Sequential HSE06 calculations in the unnamed plane-wave code are used to identify, among 15 crystals that contain copper, a crystal with a maximum atomic spin moment of 3.5 μB within 0.1 μB. From earlier calculations, the candidates have the following mean nearest-neighbour distances:

```
candidate	structure	mean nearest-neighbour distance (Å)
MgMnCu4Si2S8	Pm	2.22
TiAlCu2	P4/mmm	2.60
CuWO4	P2/c	1.85
V2CuO6	P-1	1.72
CoCu3	Cu3Au type	2.58
Nb2Cu3O8	P-1	1.90
AlNi2Cu3O6	C2/m	1.85
NiCu3O4	Fmmm	1.89
SrCuO2	Cmcm	2.08
MnCuO2	I4_122	1.94
FeCu3Se2S2	Cmm2	2.30
Ba2CuP2O8	C2/m	1.74
MnAlCu2	Heusler	2.60
Mn3CuO4	Fmmm	1.93
MnCu3Se2S2	Cmm2	2.27
```

The selection is guided by earlier results for crystals that contain copper: in these, mean nearest-neighbour distance and maximum atomic spin moment mostly increase together.

For AlNi2Cu3O6, the first candidate, the calculated maximum atomic spin moment is 0.9 μB. The last value lies below the target. Moving to a larger mean nearest-neighbour distance, MnCu3Se2S2 (2.27 Å) is calculated, and 3.2 μB is obtained. From a linear fit to the last two results, the target corresponds to a mean nearest-neighbour distance near 2.32 Å. FeCu3Se2S2, at 2.30 Å, is calculated next: 3.5 μB. With this result, the crystal matching the target of 3.5 μB is found.